Here the task was to find, among 13 crystals that contain scandium, a crystal with a Debye temperature of 425.03 K (tolerance 30.00 K). We worked through them one by one with PET-OMAD-S calculations in UPET.

What we knew going in was the mean atomic mass of each candidate, shown below.

```
candidate     structure  mean atomic mass (u)
ScZr2B6            R-3m                    32
Lu3ScAu4Sn4       P-43m                   153
Sc5AlN6            P31m                    28
Y2Sc2InN5           R3m                    45
Sc4AlN5            R-3m                    28
Sc4Ni3PdSb4       P-43m                    79
Sc4AlN5          I4/mmm                    28
Y2ScAlN4           Cmmm                    38
ScTaAl2As2         F222                    72
Lu2ScZn9          P-3m1                    82
YSc2N3            P-3m1                    37
MgSc          CsCl type                    35
Sc3Ta3AlGaN2       Amm2                    80
```

Among crystals that contain scandium, earlier results showed a higher mean atomic mass mostly going with a lower Debye temperature, and that guided which candidate we picked.

1. Our first calculation was for YSc2N3 and gave a Debye temperature of 770.11 K.
2. That was too high, so the next crystal had a higher mean atomic mass. It was Lu2ScZn9, with 82 u, and it gave 265.98 K.
3. The linear estimate from the last two results gave a mean atomic mass of about 68 u for the target. Nearest among the rest was ScTaAl2As2, at 72 u, with a result of 415.85 K.

This was the crystal we wanted, so we stopped there.